We want to find the biaxial strain in the (0001) plane at which SrAu2 (P6/mmm) has a maximum zone-centre phonon frequency without LO shift of 136.45 cm⁻¹, give or take 0.70 cm⁻¹. To get there we run PBE+D3(BJ) calculations in CP2K 2026.2. Keep in mind that runs are possible only at -1.5, -1, -0.5 and 0 %, and at no other setting.

At 0 %, our first calculation comes out at 127.85 cm⁻¹.

Starting at the edge of the available settings gave a value below what we want. Nothing lies past that edge, so the search can only continue inward, with −1 %. That run gives 136.83 cm⁻¹.

That is within the tolerance of the target, so the search ends here.

Interpolating between the runs, the value of exactly 136.45 cm⁻¹ would sit at about −0.958 %.